The question is which of 11 crystals that contain arsenic has a band gap of 0.61 eV, within 0.07 eV. The band gap is calculated with PBE in GPAW, one candidate at a time. Before these runs, all structures were relaxed with PBEsol. The table lists the known mean atomic mass for each candidate.

| candidate | mean atomic mass (u) |
|---|---|
| Cs4MnAs2Cl12 (R-3m) | 61.1 |
| BaSrCdAs2 (P3m1) | 97.4 |
| Ga6Sb2AsP3 (P1) | 69.1 |
| AlGa7As8 (P3m1) | 69.7 |
| Ga4InAsP4 (I-4) | 59.3 |
| Li4Cu4As3P (Amm2) | 44.8 |
| Al2AsP (Pmc2_1) | 40.0 |
| AlIn4Sb2As3 (C2) | 95.5 |
| SrPt2As2 (P4/nmm) | 125.5 |
| BaCu2As2 (I4/mmm) | 82.9 |
| Ga2AsP (C2/m) | 61.3 |

The choice is guided by a trend seen in earlier results for crystals that contain arsenic: a higher mean atomic mass mostly goes with a smaller band gap. First up is BaCu2As2, which gives 0.00 eV. With the last result too low, Cs4MnAs2Cl12 follows (mean atomic mass 61.1 u, which is lower), and it gives 1.70 eV. From a linear estimate, the target should be near a mean atomic mass of 75.1 u. Among the remaining crystals, AlGa7As8 (69.7 u) is closest and gives 0.63 eV. Close enough: this is the crystal that was wanted.